# Screening crystals that contain aluminium by elastic constant C44

The task is to find, among 10 crystals that contain aluminium, one with an elastic constant C44 of 31.4 GPa within 4.0 GPa. Candidates are calculated one after another using PET-OMat-S in UPET 0.3.1.

Earlier calculations give the volume per atom of each candidate, as listed in the table below.

```
candidate,structure,volume per atom (Å³)
AlCuPd2,I4/mmm,13.9
Al2CoPt,P4/mmm,13.2
HfTi3AlN3,P-3m1,12.0
AlIn5Sb3As3,P3m1,31.9
HfAlWC,P-6m2,14.8
Al3NiCuPt,P4mm,13.4
AlAg,NiAs type,16.9
TiNbAl2,R-3m,17.2
Al3CoCu2,P4/mmm,12.7
Al5Co3Rh2,P-6m2,14.1
```

In earlier results for crystals that contain aluminium, crystals with a larger volume per atom have usually had a lower elastic constant C44. The search makes use of this trend.

First, AlCuPd2 is calculated, giving an elastic constant C44 of 83.0 GPa. The value lies above the target, and the next choice is therefore TiNbAl2, with a larger volume per atom of 17.2 Å³. Its result is 24.4 GPa. A linear estimate from the last two results suggests a volume per atom of about 16.8 Å³. Among those left, AlAg is nearest, with 16.9 Å³. Its result is 30.1 GPa. That matches the target of 31.4 GPa within the tolerance, and the search is complete after three runs.